Using LDA in Quantum ESPRESSO 7.5, we search 13 crystals of three elements for one with a minimum direct gap of 3.36 eV, allowing a deviation of 0.10 eV. Candidates are calculated one at a time. The structures used here come from an earlier relaxation with r2SCAN+rVV10, not with the method of the present calculations. The following table shows the known mean atomic mass of each candidate.

```
candidate	structure	mean atomic mass (u)
GePb5O8	P-1	88.3
W3Te5O	Cm	133.9
ZnPbO2	P4mm	76.1
ZnSn3O4	Amm2	60.7
W3Te5S	Cm	135.7
W2MoO6	P3m1	62.2
MgSn5O6	P4mm	59.5
HgPbSe2	Cm	141.4
GaB2N3	Fmm2	22.2
W3Te5Se	Cm	140.9
Sc2Ge2Se5	P-3m1	70.0
Ge2TeSe	Pmc2_1	88.0
Ge4TeSe3	Pm	81.9
```

We can narrow the search with a trend seen in earlier results for crystals of three elements: those with a higher mean atomic mass mostly have a smaller minimum direct gap.

1. For Ge4TeSe3, the first candidate, the calculated minimum direct gap is 0.74 eV.
2. The value falls short of the target, so we go to a lower mean atomic mass. For GaB2N3 (mean atomic mass 22.2 u), the result is 3.48 eV.
3. The value lies above the target. We therefore choose a crystal with a higher mean atomic mass, namely MgSn5O6 (59.5 u), which gives 1.38 eV.

After three runs, the search ends without a match. From the results so far and the rule that guided the search, the crystal we are looking for should have a mean atomic mass between 22.2 u and 59.5 u. However, none of the untried candidates falls in that range. The closest result was that of GaB2N3, at 3.48 eV.